### Target density of CuWO4 (P-1) and the corresponding strain along [001] under uniaxial stress

The question is at which strain along [001] under uniaxial stress the density of CuWO4 (P-1) comes to 7.717 g/cm³, within 0.009 g/cm³. It was answered by calculations with r2SCAN using VASP. Only the values 0, +1, +2 and +3 % can be sampled in the calculations.

At 0 %, the first calculation yielded 7.743 g/cm³. The result up to this point was too high. This, together with the fact that stretching a crystal usually lowers its density, led to +2 % being calculated next, and 7.650 g/cm³ was obtained. By a linear estimate, the target is reached at about +0.6 %. The run at the nearest setting, +1 %, yielded 7.696 g/cm³. Between 0 % and +1 %, two neighbouring settings, the target of 7.717 g/cm³ is passed, but neither result lies within the tolerance. The nearer one belongs to +1 % and amounts to 7.696 g/cm³. On a straight line between the two, the target would be reached at about +0.6 %.